**Finding a desired ionisation energy among films with (010) faces that contain oxygen**

Target: an ionisation energy of 4.1 eV, within 0.1 eV. Candidates: 10 films with (010) faces that contain oxygen. Method: LDA in VASP, one candidate per run. Known values of mean nearest-neighbour distance from earlier calculations:

| candidate | crystal structure | film | mean nearest-neighbour distance (Å) |
|---|---|---|---|
| Nb2O5(010) | Pmmn | 6.4 Å | 1.8782 |
| HfSiO4(010) | Cmmm | 9.7 Å | 1.8402 |
| Ta2O5(010) | Cmmm | 6.4 Å | 1.9167 |
| NbAlO4(010) | Cmmm | 12.9 Å | 1.8917 |
| LaYO3(010) | P2_1/m | 5.6 Å | 2.1844 |
| ZrHfO4(010) | Pmmn | 3.5 Å | 1.9705 |
| ScInCu2O4(010) | C2/m | 4.8 Å | 1.8531 |
| SnSiO4(010) | Cmmm | 6.4 Å | 1.8369 |
| Li2CuO2(010) | Immm | 3.6 Å | 1.8431 |
| TiZnMoO6(010) | Cm | 5.5 Å | 1.8124 |

Among films with (010) faces that contain oxygen, those with a larger mean nearest-neighbour distance mostly have a lower ionisation energy, according to earlier results. The search uses this trend.

A first calculation, for Nb2O5(010), gives 6.0 eV. Since the value is too high, we try ZrHfO4(010). Its mean nearest-neighbour distance of 1.9705 Å is larger. The result is 6.3 eV. Against expectation, ZrHfO4(010) moved the result away from the target. Mean nearest-neighbour distance is only part of the picture. The search continues. Since the value is too high, we try LaYO3(010). Its mean nearest-neighbour distance of 2.1844 Å is larger. The result is 4.1 eV. The tolerance is met. The search is complete after three runs.